### A crystal with a prescribed Young's modulus from among crystals that contain aluminium

Which of 13 crystals that contain aluminium reaches a Young's modulus of 117.1 GPa, within 10.0 GPa? To answer this, I computed the Young's modulus of one candidate at a time with PBE in the unnamed plane-wave code.

From earlier calculations, I compiled the volume per atom of all candidates, as listed below.

| candidate | structure | volume per atom (Å³) |
|---|---|---|
| AlGaO3 | cubic perovskite | 9.94 |
| ZnAlTlO4 | R3m | 12.20 |
| Al2Ga3AsP4 | R3m | 21.40 |
| SrHfAl2O6 | P4/mmm | 10.25 |
| AlGaIn2O6 | Pm | 11.60 |
| AlGa3Sb4 | Cm | 30.04 |
| AlGa5N6 | Cm | 11.57 |
| Al3GaIn2Sb6 | P3m1 | 32.16 |
| Y2ScAlN4 | R-3m | 12.35 |
| ScAlGa4N6 | Cm | 12.03 |
| Al2SnPbO6 | P4/mmm | 10.76 |
| Al2SbAs | P3m1 | 26.72 |
| ScAl3Ga2N6 | C2/m | 9.40 |

Within crystals that contain aluminium, earlier calculations show that the Young's modulus mostly moves against the volume per atom, such that a larger volume per atom means a lower Young's modulus. The search followed this trend.

I started the search with AlGaIn2O6, whose Young's modulus came out as 203.4 GPa. With the result too high, I selected Al2Ga3AsP4, which has a larger volume per atom of 21.40 Å³. It yielded 117.8 GPa. This agrees with 117.1 GPa within the tolerance, so no further candidates needed to be examined.